For ScAl3Ga4N8 (Pm), the task is to tune the strain along [100] under uniaxial stress until the band gap is 2.724 eV to within 0.006 eV. The calculations were done with LDA in SIESTA 5.4.2. The atomic positions and cells were relaxed with r2SCAN first, and the calculations here were run on those structures. The calculations can only be done at -3, -2, -1 and 0 %. Any answer has to come from that set.

At −1 %, the first calculation comes out at 2.828 eV. That's too high, and from one run there's no telling which way to go, so the second run is at −2 %. It gives 2.780 eV.

Drawing a straight line through the last two results puts the target at roughly −3.2 %. The closest available setting, −3 %, gives 2.728 eV. Good enough, as it's inside the tolerance, and the search ends there.